The goal is to find the strain along [100] under uniaxial stress that brings the minimum direct gap of LaHfNO2 (I2_12_12_1) to 2.736 eV, with a tolerance of 0.006 eV. Each run is a PBEsol calculation in CP2K. The crystal structures had been relaxed with r2SCAN before these calculations. You can only run the calculation at the following settings: -1, -0.5, 0, +0.5 and +1 %.

The first run, at 0 %, gives 2.705 eV. This value is below the target. With only one point, the direction is not yet clear, so we try -1 % next and get 2.763 eV. A linear estimate based on the last two runs points to about -0.53 %. We take the nearest available setting, -0.5 %, which gives 2.735 eV. The result is within the tolerance, and the search is finished after three runs.

To keep track, every run mentioned above is listed here in the order in which it was made.

| strain (%) | minimum direct gap (eV) |
|---|---|
| 0 | 2.705 |
| -1 | 2.763 |
| -0.5 | 2.735 |